Sought: the number of layers that gives BeCl2 (CdI2 type) a band gap of 6.161 eV ± 0.006 eV. Method: PBE+D3(BJ). Program: GPAW with local orbitals. Calculations are available only at 1, 2, 3 and 4 layers.

Starting at 1 layer, the value obtained is 6.284 eV. The value from the first run, taken at the outermost setting, was too high. This left one side of the range open, and 3 layers was tried next, with the result 6.162 eV. This is within the tolerance of the target, and the search ends.